**Finding among crystals of space group P4/nmm a crystal with a given density**

The aim is to find, among 15 crystals of space group P4/nmm, a crystal with a density of 6.58 g/cm³, accepted within 0.10 g/cm³. Each candidate is calculated separately with SevenNet-0+D3(BJ), using SevenNet.

The mean atomic mass of each candidate is already known and is listed below.

\begin{tabular}{lr}
\hline
candidate & mean atomic mass (u) \\
\hline
LaZnNO & 59 \\
SrZnNF & 47 \\
LaZnSbO & 86 \\
SrZnPF & 51 \\
CaPbF4 & 54 \\
NbPO5 & 29 \\
RbLiS & 41 \\
BiClO & 87 \\
SrZnSbF & 73 \\
KCdSb & 91 \\
SrPbF4 & 62 \\
BaPbF4 & 70 \\
SrZnAsF & 62 \\
BaSrZrSnO6 & 53 \\
SrSnN2 & 59 \\
\hline
\end{tabular}

For crystals of space group P4/nmm, earlier results indicate that the density is mostly higher where the mean atomic mass is higher. The search uses this to decide which candidate to try. The search begins with SrPbF4, which gives 6.25 g/cm³. The last result falls short of the target, so BaPbF4 is calculated next, with a higher mean atomic mass of 70 u. It gives 6.59 g/cm³. That meets the target of 6.58 g/cm³ within the tolerance, and the search stops after two runs.